### Picking out one of the crystals of three elements by its effective hole mass

We're looking among 14 crystals of three elements for one with an effective hole mass of 1.50 mₑ, to within 0.05 mₑ. We work through them one by one, using GLLB-SC in GPAW 26.7.0. The geometries come from an earlier relaxation with PBE.

Let's start from what we have: the minimum direct gap of every candidate, known from earlier calculations.

| candidate | structure | minimum direct gap (eV) |
|---|---|---|
| ScBN2 | Pna2_1 | 3.6 |
| Zn3SeS2 | P3m1 | 2.6 |
| Zn3CdO4 | Cm | 1.7 |
| YAl5N6 | P3m1 | 4.7 |
| Si7GeSn2 | Cm | 0.9 |
| Si4Ge5Sn | Cm | 0.9 |
| Ga8SbP7 | Cm | 0.7 |
| Zn2TeSe | P3m1 | 1.0 |
| ZrSiC2 | Cm | 0.8 |
| Al6SbAs5 | P3m1 | 1.5 |
| SiGeO4 | P2_1/c | 4.8 |
| Si7PbC8 | P3m1 | 1.0 |
| Al5GaAs6 | Pmm2 | 2.5 |
| CsAg3O2 | P-3m1 | 2.9 |

In crystals of three elements, the trend from earlier results is that the effective hole mass is mostly larger where the minimum direct gap is larger. We'll let that guide the choice. The first candidate is Ga8SbP7, which gives 0.24 mₑ. Since the result is below the target, we pick ScBN2 with its larger minimum direct gap of 3.6 eV. That gives 1.09 mₑ. Too low. Next is YAl5N6, whose minimum direct gap is larger at 4.7 eV, and it gives 1.40 mₑ. This is too low. A crystal with a larger minimum direct gap is next. This is SiGeO4, with a minimum direct gap of 4.8 eV. It gives 1.49 mₑ. So the search stops here: this crystal is the one, found after four runs.